Among 13 crystals that contain tin, the one sought has a formation energy of -0.57 eV/atom, allowing 0.10 eV/atom. Its formation energy is obtained candidate by candidate with r2SCAN in the unnamed code. Each candidate's volume per atom, taken from earlier calculations, is shown in the following table.

```
candidate    structure  volume per atom (Å³)
Sn3Pb            I-42d                28.964
SrSnO3            Pnma                13.256
Zr4TiSn3O16       Pmm2                12.298
ZnSnSb2          I-42d                31.548
Ni3Sn         P6_3/mmc                12.532
RhSn2         fluorite                21.299
Zn2Sn2Sb3P          C2                29.043
Hf3SnO8           Cmmm                10.812
NiCuAgSn        P2_1/m                15.053
CeSnO4          P4/nmm                12.180
TiPd2Sn        Heusler                16.524
NiPd2Sn4            Cm                19.701
SiSn3            I-42d                24.661
```

The choice is guided by earlier results for crystals that contain tin: those with a larger volume per atom mostly have a higher formation energy.

The search opens with SrSnO3, whose formation energy comes out as -2.48 eV/atom. With the result too low, SiSn3 is chosen for its larger volume per atom of 24.661 Å³. It returns 0.28 eV/atom. Linear estimate: a volume per atom near 21.149 Å³. The closest remaining candidate is RhSn2, at 21.299 Å³, with a result of -0.41 eV/atom. From a linear estimate the target lies near a volume per atom of 20.519 Å³. Among the candidates left, NiPd2Sn4 at 19.701 Å³ is closest. It returns -0.33 eV/atom. The result for NiPd2Sn4 moved away from the target, against the rule of thumb, so the volume per atom is not all that counts. With the result too high, TiPd2Sn is chosen for its smaller volume per atom of 16.524 Å³. It returns -0.62 eV/atom. This is the crystal the search was looking for, found after five runs.